At which number of layers does the minimum direct gap of GeSe (Pnma) reach 1.029 eV, within 0.010 eV? Calculations with LDA in PySCF 2.15.1 answer this. All crystal structures were first relaxed with a different method, namely rev-vdW-DF2, and then used in these calculations. For this question the available settings are 1, 2, 3 and 5 layers, and the answer must be drawn from among them.

The search starts at 3 layers, where the calculation gives 0.805 eV. The value is too low. Since one run alone does not show which way to go, we make a second at 2 layers, which gives 0.887 eV. This is closer, but not yet close enough. Going further in the same direction, to 1 layer, we obtain 1.028 eV. This lies within the tolerance of the target, so the search ends after three runs.